We searched for the strain along [100] under uniaxial stress that gave Al4Ga4AsN7 (Pm) a uniaxial stress of 1.92 GPa, within 0.40 GPa. The calculations used PET-OMat-S in UPET. The available settings were -1.6, -0.8, +0.8 and +1.6 %. No others could be used.

The search began at -0.8 %, which gave -1.94 GPa.

The current value was too low. The next step followed from the fact that more stretching needs more tensile stress. We chose +0.8 %. It gave 1.94 GPa.

That met the tolerance. The search was over after two runs.